This section searches for the biaxial strain in the (010) plane that gives Ga3AlAs4 (Cm) a band gap of 0.538 eV, with a tolerance of 0.020 eV. All runs use PBE+D3(BJ), as implemented in CP2K 2026.2. The structures used here had been relaxed with LDA in a previous step. The available settings are limited to -4.5, -3, -1.5 and 0 %.

A first calculation at 0 % gives 0.754 eV. With the extreme setting already giving too high a value, only settings in one direction are left to test. Next is -1.5 %, with a result of 0.701 eV. Moving further in the same direction, to -3 %, gives 0.550 eV. This run is within the tolerance, and the search concludes after three runs.